The study seeks the biaxial strain in the (11-20) plane at which Pd2TeSe (P-6m2) has a density of 8.96 g/cm³, within 0.01 g/cm³. We run PET-OMAD-S in UPET to find it. Runs are available at -1, 0, +1 and +2 % and at no other setting.

A first calculation at 0 % gives 8.91 g/cm³.

It is known that stretching a crystal usually lowers its density. As the present result is too low, the search continues with -1 % and finds 8.96 g/cm³. At -1 %, we obtain 8.96 g/cm³, within the tolerance of the target, after two runs.